Share of In replaced by Ga needed for a given volume per atom in Sc2AlInN4 (P2/m)

This search looks for the share of In replaced by Ga at which the volume per atom of Sc2AlInN4 (P2/m) comes to 10.33 Å³, to within 0.04 Å³. PET-OMat-S calculations, run in UPET 0.3.1. The available settings are 0, 33.3, 66.7 and 100 %, and no others can be run.

First run at 33.3 % gives 10.90 Å³. Above target. One run does not show which way to go, so 0 % is tried next: 11.18 Å³. Wrong direction. Switching to 66.7 % gives 10.62 Å³. Moving further in the same direction, to 100 %: 10.32 Å³. That meets the target of 10.33 Å³ within tolerance. Search closed after four runs. For exactly 10.33 Å³, interpolation gives about 98.9 %.